We want to find the biaxial strain in the (111) plane at which Ba2CaOsO6 (Fm-3m) has a strain normal to the plane of 0.379 %, to within 0.090 %. The calculations are done with PET-OMat-S in UPET. For this question, only the settings -1, -0.5, +0.5 and +1 % are open to us in the runs.

At +0.5 %, the first calculation gives -0.437 %. Known from physics: a crystal that is stretched in a plane usually gets thinner across it. With the current value too low, the search moves to -0.5 % and obtains 0.435 %.

The result is within the tolerance, which completes the search. In total we made two runs. An interpolation between the runs places the exact value of 0.379 % at about -0.436 %.